At which biaxial strain in the (100) plane does the density of BaCaTi2O6 (Pmm2) reach 4.85 g/cm³, within 0.02 g/cm³? I answer this with r2SCAN calculations in the unnamed plane-wave code. I can give results for -2.4, -1.2, 0, +1.2 and +2.4 % only, since these are the settings at which runs are possible.

The run at 0 % comes first and gives 4.99 g/cm³. So far the result is too high, and stretching a crystal usually lowers its density. I therefore tried +1.2 % next and got 4.91 g/cm³.

Drawing a straight line through the last two results, I expect the target at about +2.1 %. At +2.4 %, the nearest setting, I get 4.84 g/cm³. With this, the search is done. The result is within the tolerance, and it took three runs.